At which shear strain ε_xz does the energy above the undeformed crystal of SiC (wurtzite) reach 3.8 meV/atom, within 0.4 meV/atom? Calculations with LDA in the unnamed plane-wave code are used to answer this question. Within this study, a crystal can be computed at +0.33, +0.67, +1, +1.33, +1.67 and +2 % only.

A first calculation at +0.67 % yields 0.9 meV/atom. It is well established that the energy rises as the crystal is deformed further. As the current result was too low, the setting +1 % was the sensible next choice, and it returned 2.0 meV/atom. The change was in the right sense but too small, and the search proceeds further, to +1.67 %, where the result is 5.5 meV/atom. The results at +1 % and +1.67 % bracket the target. A run at +1.33 %, which lies between them, yields 3.5 meV/atom. That is close enough to the target of 3.8 meV/atom, so the search stops after four runs.

The table below lists every run described above, in the order in which the runs were carried out.

```
strain (%)  energy above the undeformed crystal (meV/atom)
0.67                                                   0.9
1                                                      2.0
1.67                                                   5.5
1.33                                                   3.5
```